Calculations with PBE in GPAW 26.7.0 were used to determine at which share of Ag replaced by Na the band gap of TaAg2SbO6 (R-3) came to 2.04 eV, within 0.06 eV. Runs were possible at 0, 25, 50, 75 and 100 % and at no intermediate or further settings.

A first run was made at 50 % and gave 1.92 eV. Too low a value had been obtained, and with only one run the direction was unclear. At 100 %, the second run gave 2.78 eV.

Because the target was enclosed by the results at 50 % and 100 %, the next run was made in between, at 75 %, giving 2.07 eV. The search was therefore finished, having reached 2.04 eV within the tolerance. Interpolating between the runs, exactly 2.04 eV would have been reached at about 70.0 %.